Matching a target density within crystals that contain oxygen

I look for a density of 4.6 g/cm³, within 0.1 g/cm³, among 11 crystals that contain oxygen. Each candidate is calculated separately with SOGGA in VASP. I already have the mean atomic mass for each candidate. It is listed here:

\begin{tabular}{lr}
\hline
candidate & mean atomic mass (u) \\
\hline
Ba2LuRuO6 (Fm-3m) & 65 \\
BaW2O6 (P-31m) & 67 \\
LaScO3 (P-6m2) & 46 \\
SiO2 (rutile) & 20 \\
YTaO4 (P2/c) & 56 \\
LaYO3 (P-6m2) & 55 \\
HfO2 (rutile) & 70 \\
ZrHfSiGeO8 (I-4m2) & 42 \\
Ba2ScBiO6 (R-3) & 62 \\
SrTiO3 (cubic perovskite) & 37 \\
Zr2SiGeO8 (I-4m2) & 34 \\
\hline
\end{tabular}

For crystals that contain oxygen, I know from earlier results that the density is mostly higher when the mean atomic mass is higher. I pick candidates accordingly.

The first calculation, for LaScO3, gives 4.2 g/cm³. That is below the target. Next is LaYO3, with a higher mean atomic mass of 55 u. Result: 4.6 g/cm³. This crystal fits, which ends the search.